# Choosing among crystals of four elements by minimum direct gap

We have 8 crystals of four elements. We look for one with a minimum direct gap of 1.558 eV, within 0.070 eV. Each candidate is calculated separately with SOGGA11, using VASP 6.6.1. We start from the mean atomic mass, which is known for all candidates:

| candidate | mean atomic mass (u) |
|---|---|
| Be2GeSnP4 (I-4) | 41.66 |
| CaAlPO (P6_3mc) | 28.51 |
| Mg2GeSnP4 (I-4) | 45.48 |
| CaAlSbO (P6_3mc) | 51.20 |
| Cd2SiSnP4 (I-4) | 61.94 |
| CaAlAsO (P6_3mc) | 39.50 |
| InGaZnO4 (R3m) | 44.85 |
| CaAlBiO (P6_3mc) | 73.01 |

Earlier results for crystals of four elements show that those with a higher mean atomic mass mostly have a smaller minimum direct gap. We use this to choose the next candidate. The search begins with CaAlAsO, which gives 2.631 eV. The value exceeds the target. Next is Cd2SiSnP4, with a higher mean atomic mass, namely 61.94 u. The calculation gives 1.192 eV. Draw a straight line through the last two points. It meets the target near a mean atomic mass of 56.23 u. The closest remaining candidate is CaAlSbO (51.20 u). The result is 1.612 eV. This matches the target of 1.558 eV, so this crystal is the answer.